**Finding the biaxial strain in the (110) plane that gives ZnCo2S4 (spinel) a wanted volume per atom**

The task: find the biaxial strain in the (110) plane at which ZnCo2S4 (spinel) has a volume per atom of 15.394 Å³, to within 0.030 Å³. Each run is a PET-OMAD-S calculation in UPET. The choice is limited to -1.2, 0, +1.2 and +2.4 %, the only settings at which runs can be made.

At +2.4 %, the first result is 15.619 Å³. Because stretching a crystal usually gives it more volume, a value that is too high points to 0 %. That run gives 15.176 Å³. A straight line through the last two runs reaches the target at about +1.2 %. The nearest available setting is +1.2 %, which gives 15.395 Å³. The result is within the tolerance, so no more runs are needed. The search took three runs.